# Identifying a crystal of specified band gap among crystals that contain sodium

Among 12 crystals that contain sodium, one with a band gap within 0.090 eV of 1.811 eV is sought. Calculations are performed with LDA in VASP for a single candidate at a time. The table below lists the volume per atom of the candidates, taken from earlier calculations.

```
candidate,volume per atom (Å³)
Na2Cl3 (R-3c),21.67
KNaH4N2 (Pm),10.74
BaNaZr2O6 (P4/mmm),14.11
Na2SnBiAsS6 (P3),22.43
Na6ZnSn2 (C2/m),25.98
NaLaSn2O6 (Pmm2),12.93
NaNbBi2O6 (P4mm),14.43
NaLaZr2O6 (Amm2),13.59
RbNaPb2Br6 (P4/mmm),38.29
NaCu2Au2P4 (P-3m1),18.31
NaMoS3 (cubic perovskite),20.23
NaNbO3 (R3m),12.41
```

Among crystals that contain sodium, a larger volume per atom has in earlier results mostly gone with a smaller band gap, and the selection is guided accordingly. The first calculation, for NaNbO3, gives 2.134 eV. Since the result is too high, the search moves to a larger volume per atom. The candidate NaNbBi2O6, whose volume per atom is 14.43 Å³, gives 0.965 eV. The last two results, joined by a straight line, point to a volume per atom of about 12.97 Å³. Calculation for the nearest remaining candidate, NaLaSn2O6 with 12.93 Å³, returns 1.866 eV. It is thus the crystal that was sought, and the search ends here.